# Dependence of the minimum direct gap of ZnCdSeS (P3m1) on biaxial strain in the (11-20) plane

Target: a minimum direct gap of 1.696 eV ± 0.010 eV for ZnCdSeS (P3m1). Parameter varied: biaxial strain in the (11-20) plane. Method: HSE06@PBE, GPAW 26.7.0. Geometries were taken from a prior relaxation with r2SCAN. The protocol allows calculations at -1.5, 0, +1.5 and +3 % and at no intermediate or further settings.

The first run is made at 0 % and gives 1.671 eV. Too low. To learn which direction raises it, the next run is at -1.5 %, which gives 1.700 eV. This meets the target of 1.696 eV within the tolerance, and the search stops here. By interpolation between the runs, the setting for exactly 1.696 eV is about -1.29 %.